Screening crystals that contain hafnium by refractive index

Which of 8 crystals that contain hafnium has a refractive index of 3.000, within 0.020? Candidates are calculated one at a time, using PBEsol in the unnamed code.

Known values of the band gap, from earlier calculations, are as follows:

| candidate | band gap (eV) |
|---|---|
| SrHfO3 (R-3) | 4.55 |
| Hf3PbO8 (Immm) | 1.36 |
| MgHfO3 (R-3) | 5.01 |
| CaHf2PbO6 (Imm2) | 3.27 |
| ZrHfO4 (P-4m2) | 4.22 |
| Hf3GeO8 (Immm) | 2.25 |
| Hf2SN2 (P6_3/mmc) | 0.81 |
| HfTi3O8 (Amm2) | 2.92 |

Earlier results cover crystals that contain hafnium. In these, the refractive index is mostly lower where the band gap is larger. The search uses this as a guide.

CaHf2PbO6 is calculated first. It gives 2.331. That is too low. The next candidate has a smaller band gap: Hf2SN2, at 0.81 eV. It gives 2.994. This is the crystal sought. The search ends after two runs.